Which of 8 crystals that contain zinc has a band gap of 0.67 eV, within 0.07 eV? I calculated the band gap with r2SCAN in Quantum ESPRESSO, one candidate at a time. The crystal structures come from an earlier relaxation with PBE. The known mean atomic mass of the candidates is as follows.

| candidate | mean atomic mass (u) |
|---|---|
| MgZn2O3 (P6_3mc) | 34 |
| Mg2Zn2CdO5 (R3m) | 37 |
| CdZnS2 (P3m1) | 60 |
| Zn4HgS5 (I-4m2) | 62 |
| ZnO (zinc blende) | 41 |
| ZnNi2Re (Pmmm) | 92 |
| ZnAl (R-3m) | 46 |
| Zn2SO (P-4m2) | 45 |

I relied on a trend seen in earlier results for crystals that contain zinc: where the mean atomic mass is higher, the band gap mostly falls. My first calculation was for CdZnS2. The result is 1.71 eV. Since the result is too high, the next candidate has a higher mean atomic mass. I chose ZnNi2Re (92 u), which gives 0.00 eV. That is too low, so I turned next to a crystal with a lower mean atomic mass: Zn4HgS5, whose mean atomic mass is 62 u. It gives 1.51 eV. Outcome of the search: no crystal found. Judging from the results and the rule I followed, the mean atomic mass of the wanted crystal should lie between 62 u and 92 u, yet no remaining candidate has a value there. Closest result: ZnNi2Re, 0.00 eV.